# Following the minimum direct gap of BaAlGeH (P3m1) as the biaxial strain in the (0001) plane changes, up to the target value

We want the biaxial strain in the (0001) plane at which BaAlGeH (P3m1) has a minimum direct gap of 1.153 eV, give or take 0.010 eV. To find it we run PBE calculations with GPAW 26.7.0. The crystal structures were relaxed beforehand with PBEsol, and these calculations start from those structures. Keep in mind, though, that runs are possible at -2, -1, 0, +1 and +2 % and nowhere in between.

We start at 0 %, which gives 1.212 eV. Too high, but one run alone doesn't show the direction, so we try −2 % next and get 1.325 eV. Following a straight line through the last two results lands us near +1.0 %. Running at the closest setting, +1 %, we get 1.149 eV. This lands close enough to 1.153 eV, so we are done after three runs.